## Which of the crystals of space group R3m has the minimum direct gap we want?

Here we have 10 crystals of space group R3m, and we look for one with a minimum direct gap of 3.648 eV, within 0.100 eV. The minimum direct gap is calculated for one candidate at a time with PBEsol in VASP. Each candidate's mean nearest-neighbour distance is known from earlier calculations, as shown in this table:

| candidate | mean nearest-neighbour distance (Å) |
|---|---|
| KSe3I | 2.758 |
| Al3Ga5As4P4 | 2.393 |
| Tl3AsO3 | 2.137 |
| In5AsP4 | 2.553 |
| ScAlO3 | 1.911 |
| AlGaSbAs | 2.508 |
| RbBrO3 | 1.949 |
| Ge7Se4S3 | 2.614 |
| Mg3Al2O6 | 1.920 |
| Si6Ge | 2.357 |

For crystals of space group R3m, a larger mean nearest-neighbour distance mostly goes with a smaller minimum direct gap, as earlier results show. That helps us decide which candidate to try.

1. We begin with Ge7Se4S3, and the result is 0.296 eV.
2. We are below the target, which points to a smaller mean nearest-neighbour distance. The next candidate is Mg3Al2O6, with a mean nearest-neighbour distance of 1.920 Å, and it gives 3.639 eV.

This crystal matches the target of 3.648 eV, so we are done after two runs.